Elastic constant C33 among crystals that contain aluminium

Which of these 8 crystals that contain aluminium has an elastic constant C33 of 105 GPa, within 6 GPa? Each candidate is calculated in turn, with MACE-MPA-0 in MACE 0.3.16. The table lists the formation energy of each candidate. The values come from earlier calculations.

| candidate | structure | formation energy (eV/atom) |
|---|---|---|
| Al3As2P | I-4m2 | −0.5268 |
| Ti7Al4Ag3 | P4mm | −0.2147 |
| AlSbP2 | R3m | −0.1196 |
| LuSc2AlO6 | P-6m2 | −3.4393 |
| Al2B4PN5 | P3m1 | −0.6810 |
| Al4Ga4As3PN4 | R3m | −0.3628 |
| Al4GeSb2Te | I-42m | −0.1510 |
| AlNiCu | I-4m2 | 0.0129 |

Earlier results for crystals that contain aluminium show a trend. Those with a higher formation energy mostly have a lower elastic constant C33. This guides the choice.

Start with Al2B4PN5. Result: 417 GPa.

Too high. Next comes a crystal with a higher formation energy, AlNiCu (0.0129 eV/atom). Result: 107 GPa.

This is the crystal that was sought.